The goal is to find the biaxial strain in the (010) plane at which the density of CoNiSiGe (Pmm2) comes to 7.672 g/cm³, give or take 0.010 g/cm³. The tool for this is PBEsol, run in VASP. The calculations could be run only at -2.4, -1.2, 0, +1.2 and +2.4 %.

A first run at -1.2 % returns 7.740 g/cm³.

The result is too high. Basic physics says that stretching a crystal usually lowers its density. This makes +1.2 % the sensible next setting. It returns 7.617 g/cm³.

The last two runs define a straight line. It hits the target at roughly +0.1 %. At 0 %, the nearest setting, the value is 7.668 g/cm³.

That is within the tolerance, so the search ends here.

For reference, the following table collects each run from the text in its original order.

| strain (%) | density (g/cm³) |
|---|---|
| -1.2 | 7.740 |
| 1.2 | 7.617 |
| 0 | 7.668 |